# The lattice parameter c of ScAlP2 (P3m1) as a function of pressure

This section determines the pressure at which the lattice parameter c of ScAlP2 (P3m1) reaches 6.6286 Å, within 0.0050 Å. The answer is obtained from PBE calculations in Quantum ESPRESSO 7.5. The available runs are restricted to the settings 0, 1, 2 and 4 GPa.

At 1 GPa, the first run yields 6.6505 Å. The last value was too high. Because pressure usually shortens the lattice parameters, the search continued at 4 GPa, where the value is 6.5787 Å.

The last two results, joined by a straight line, reach the target at roughly 1.9 GPa. At 2 GPa, the nearest available setting, the result is 6.6252 Å. This meets the target within the tolerance, and the search is concluded.